The minimum direct gap of MgSe (rock salt) is to be brought to 2.91 eV, within 0.02 eV, by choice of the thickness of a film with (001) faces. Runs at several settings are calculated with r2SCAN in GPAW 26.7.0. Runs may be carried out at 5.4, 8.2, 10.9 and 13.6 Å, and at no other settings.

A first run at 10.9 Å gives 3.07 eV. This lies above the target. To see which way to go, a second run is made at 13.6 Å, which gives 2.90 eV. The result lies close enough to the target, and no further runs are needed. In total, two runs were made.